Which of 11 crystals that contain carbon has a minimum direct gap of 3.08 eV, within 0.20 eV? The search answers this by calculating one candidate at a time with r2SCAN in the unnamed code. Each candidate appears below with its known mean atomic mass.

```
candidate       mean atomic mass (u)
Si4PbC5 (P3m1)                  38.0
SiC11 (Cm)                      13.4
Si4GeC5 (I-4)                   24.5
SiSnC2 (P3m1)                   42.7
Si3CO8 (C2)                     18.7
SrC2 (C2/m)                     37.2
CuCNO (Cm)                      26.4
CaC2 (I4/mmm)                   21.4
SiC (P-6m2)                     20.0
Ge2C3 (R-3m)                    36.3
Li2CO3 (C2/m)                   12.3
```

For crystals that contain carbon, earlier results link mean atomic mass and minimum direct gap. A higher value of one mostly comes with a lower value of the other. The choice of candidates follows this. The first run is for Si4GeC5. It gives 2.44 eV. The value is below the target. The next candidate should have a lower mean atomic mass. CaC2 has 21.4 u, and it gives 2.72 eV. By a straight line through the last two points, the target lies near a mean atomic mass of 17.4 u. Of the candidates left, Si3CO8 is closest, with 18.7 u. It yields 6.75 eV. A straight line through the last two results puts the target at a mean atomic mass of about 21.2 u. Among the remaining candidates, SiC comes nearest, at 20.0 u. It gives 3.19 eV. This is within the tolerance. This crystal is the one sought.